### Finding the pressure that gives BaSnSO2 (P4/mmm) a chosen lattice parameter a

I want to find the pressure at which BaSnSO2 (P4/mmm) has a lattice parameter a of 4.1834 Å, within 0.0040 Å. For this I use CHGNet 0.3.0 in the chgnet package. My calculations are limited to the following settings: 0, 2, 4 and 8 GPa.

At 2 GPa I obtain 4.2509 Å. The current result is too high. I use the fact that pressure usually shortens the lattice parameters, so 4 GPa is the natural next step. It gives 4.2298 Å. A straight line through the last two runs reaches the target at about 8.4 GPa. The nearest setting available is 8 GPa, which gives 4.1860 Å. This is near enough to 4.1834 Å, and the search is finished.